**Refractive index at 589 nm of BeO (P4_2/mnm) as a function of share of O replaced by S**

Search for the share of O replaced by S that brings the refractive index at 589 nm of BeO (P4_2/mnm) to 1.78, within 0.05. The values are calculated with r2SCAN in VASP 6.6.1. The calculations can be done at 0, 25, 87.5 and 100 % and at no other setting.

A first calculation at 100 % yields 2.31.

The first run used a setting at one end of the range. Its result was too high. Only settings on one side remain. The next run uses 25 % and gives 1.92.

Right direction, too short a step. So 0 % is next. Result: 1.67.

The search ends without a match. The target 1.78 falls between the results for 0 % and 25 %, two neighbouring settings. Neither lies within the tolerance. 0 % comes closest, at 1.67. Linear interpolation puts the target near 11 %.